Calculations with r2SCAN in VASP determine at which share of Zn replaced by Mg the density of ZnCdO2 (Cm) reaches 5.0 g/cm³, to within 0.1 g/cm³. No setting other than 0, 25, 50, 75 and 100 % can be run.

The search starts at 25 %, which gives 5.9 g/cm³. This is too high, and a single run does not show which way to go. A second run at 0 % gives 6.2 g/cm³. The step took the value away from the target. Going to 50 % instead gives 5.6 g/cm³. Drawing a straight line through the last two points puts the target near 100 %. At 100 %, the nearest available setting, the value is 5.0 g/cm³. This matches the target within the tolerance. The search ends here, after four runs.